This entry records a search over strain along [001] under uniaxial stress for HfNiSi (half-Heusler). The target is a mean nearest-neighbour distance of 2.508 Å, within 0.001 Å, and each run is a PET-OMat-S calculation in UPET. The available runs cover 0, +0.75, +1.5 and +2.25 % and nothing in between.

My first calculation is at 0 %. It gives 2.498 Å. At this point the value was too low, and it is known that stretching a crystal usually moves its atoms apart. Following that, I tried +0.75 %, which gave 2.501 Å. By a linear estimate from the last two runs, the target lies near +2.50 %. I run the closest available setting, +2.25 %, and get 2.508 Å. This lies close enough to the target of 2.508 Å, and I stopped after three runs.

Each run discussed in this entry appears in the following table, in the order it was made.

```
strain (%)	mean nearest-neighbour distance (Å)
0	2.498
0.75	2.501
2.25	2.508
```